Among 15 crystals that contain calcium, a crystal with a volume per atom of 17.3 Å³ ± 0.5 Å³ is sought. Candidates are calculated one after another using VASP at the r2SCAN level. The mean atomic mass is known for all candidates, as shown in the table.

```
candidate   structure  mean atomic mass (u)
Na2CaSiO4       I-42m                 22.27
Ba2CaWO6        Fm-3m                 59.46
Ca2ZrSnO6        I4/m                 38.61
SrCa2Ti3O9       Amm2                 30.36
CaMgBiF        P4/nmm                 73.09
Ca2TiPbO6        Amm2                 43.12
KCaBi          P4/nmm                 96.05
CaMnO2           Pmmn                 31.75
KCaZrTaO6       F-43m                 44.73
CaWS4          I4_1/a                 58.69
Ca2AuP        Heusler                 77.03
Ca6SiSnN2       Fm-3m                 41.53
BaCaO2          P-6m2                 52.35
Ca2AuN           Cmcm                 72.78
Ca2MgO3          Immm                 25.41
```

In earlier results for crystals that contain calcium, the mean atomic mass and the volume per atom mostly rise together: a higher mean atomic mass goes with a larger volume per atom. This trend is used in selecting the next candidate. Starting with CaMgBiF, a value of 22.4 Å³ was obtained. To bring the value down, the search moved to a lower mean atomic mass: CaWS4, with 58.69 u, gave 24.4 Å³. The result for CaWS4 moved away from the target, contrary to the rule of thumb, so the mean atomic mass is evidently not the only factor. The search continues. As the last result is too high, Ca2ZrSnO6, with a lower mean atomic mass (38.61 u), was calculated next and gave 12.9 Å³. Joining the last two results by a straight line, the target corresponds to a mean atomic mass of approximately 46.29 u. The calculation for KCaZrTaO6, the nearest remaining candidate at 44.73 u, gave 13.4 Å³. Being below the target, the result points to a higher mean atomic mass. For BaCaO2 (mean atomic mass 52.35 u), the calculation gave 17.1 Å³. This is within the tolerance of the target, so this crystal is the one sought, and the search was ended after five runs.